The aim is to identify, among 12 crystals that contain zirconium, one with a maximum zone-centre phonon frequency without LO shift of 550 cm⁻¹ (within 20 cm⁻¹), calculating candidates one after another with PBEsol in the unnamed code.

Earlier calculations provide the mean nearest-neighbour distance of each candidate, as given in the table below.

| candidate | mean nearest-neighbour distance (Å) |
|---|---|
| ZrTaNb2N4 (P4mm) | 2.20 |
| ZrTiPb2O6 (P4mm) | 2.06 |
| MgZr3 (I4/mmm) | 3.10 |
| Zr3NbN4 (Cmmm) | 2.25 |
| Cs2ZrF6 (Fm-3m) | 2.29 |
| ZrHfTi2O8 (Cmm2) | 1.97 |
| Zr3HfAl2C2 (P3m1) | 2.45 |
| ZrWTe2Se2 (P2/m) | 2.64 |
| Zr2AlSb3 (P-4m2) | 2.89 |
| ZrMo3N4 (P-6m2) | 2.18 |
| ZrHfMo4N6 (P312) | 2.18 |
| Zr2HfTiO8 (I-42m) | 1.98 |

Earlier results for crystals that contain zirconium show that those with a larger mean nearest-neighbour distance mostly have a lower maximum zone-centre phonon frequency without LO shift. This trend guided the choice of candidates.

1. To begin, ZrHfMo4N6 is taken, giving a maximum zone-centre phonon frequency without LO shift of 607 cm⁻¹.
2. The value lies above the target. The search therefore moves to Cs2ZrF6, whose mean nearest-neighbour distance of 2.29 Å is larger, and obtains 569 cm⁻¹.

This matches 550 cm⁻¹ within the tolerance, and the search ends with this crystal.